The question here is simple: which pressure gives Ca3WO6 (R-3) a static permittivity of 11.85, to within 0.10? We answer it step by step with PBEsol calculations in VASP. You cannot pick any setting you like, though. A run can be carried out at 0, 4, 8 and 16 GPa only.

At 0 GPa, the first run comes out at 13.79. Our first run sat at one end of the range of settings, and the value it gave was too high. The only way forward is towards the other end, so we try 8 GPa next and obtain 12.21. Since the last step did not go far enough, we carry on in the same direction to 16 GPa and obtain 11.52. The settings 8 GPa and 16 GPa are neighbours, and the target of 11.85 lies between their results, but neither result is within the tolerance. The closest is 16 GPa, with 11.52. A straight line between the two results would reach the target at about 12.2 GPa.